Finding the pressure that gives HfWMo2N4 (P2/m) the wanted lattice parameter c

For HfWMo2N4 (P2/m) we search for the pressure that gives a lattice parameter c of 5.7869 Å within 0.0020 Å. Each run is a revPBE calculation in SIESTA. Runs are possible only at 0, 2, 4, 6 and 8 GPa.

Starting point: 0 GPa, which gives 5.8035 Å. The current result is too high. It helps to recall that pressure usually shortens the lattice parameters. Following that, we moved to 4 GPa, with a result of 5.7859 Å. The result lies within the tolerance, and we stop the search at this point.